**Identifying a crystal with a prescribed band gap among crystals of space group P3m1**

This section searches 8 crystals of space group P3m1 for one whose band gap equals 1.53 eV, allowing a deviation of 0.03 eV. Each candidate is calculated separately in CP2K with PBE+D3(BJ). Prior to these calculations, the crystal structures were relaxed with PBEsol.

The mean atomic mass of each candidate is already known and is listed in the following table.

| candidate | mean atomic mass (u) |
|---|---|
| AlGa2Sb3 | 89 |
| BaAlSiH | 48 |
| Ga2In2Sb3P | 96 |
| Ga2InN3 | 49 |
| GaIn2N3 | 57 |
| AlGa2P3 | 43 |
| HgCdSe2 | 118 |
| GaInN2 | 53 |

For crystals of space group P3m1, previous results suggest that the mean atomic mass and the band gap tend to move in opposite directions: those with a higher mean atomic mass mostly have a smaller band gap. This serves as a guide in the present search.

For AlGa2Sb3, the first crystal considered, the band gap comes out as 0.27 eV. This value is too low, so a crystal with a lower mean atomic mass is considered next: AlGa2P3, whose mean atomic mass is 43 u. It gives 1.52 eV. The deviation from the target lies within the tolerance. This crystal is accordingly the one sought, found after two runs.